The elastic constant C11 across crystals of space group P-6m2 and the search for a desired value

Calculations with MACE 0.3.16, using MACE-MPA-0, are performed candidate by candidate in order to find which of 14 crystals of space group P-6m2 has an elastic constant C11 of 110.9 GPa, within 20.0 GPa.

Previous calculations provide the mean nearest-neighbour distance for all of the candidates. These values are given below.

| candidate | mean nearest-neighbour distance (Å) |
|---|---|
| NiAuPd2Ge2 | 2.5754 |
| Mg4As2Se | 2.5506 |
| In3Pd8Sn | 2.7130 |
| ErCo4Si | 2.4470 |
| Lu2ScGaS6 | 2.5083 |
| TaVN2 | 2.1416 |
| Zn4As2Se | 2.4138 |
| Ta2NbN3 | 2.2149 |
| ZrVN2 | 2.1520 |
| Ni3Cu3Sn2 | 2.6021 |
| ZnSiN2 | 1.9544 |
| Ni4PtGe | 2.4305 |
| Zn3BiAs2P | 2.5170 |
| Al2GaInS6 | 2.4601 |

Which candidate to try is decided with reference to crystals of space group P-6m2, for which earlier work shows that a larger mean nearest-neighbour distance is mostly accompanied by a lower elastic constant C11. We begin with Zn3BiAs2P, which gives 68.0 GPa. Being too low, the result points towards a smaller mean nearest-neighbour distance. The choice falls on Al2GaInS6 (2.4601 Å), which gives 116.4 GPa. This crystal therefore meets the requirement, and the search is complete.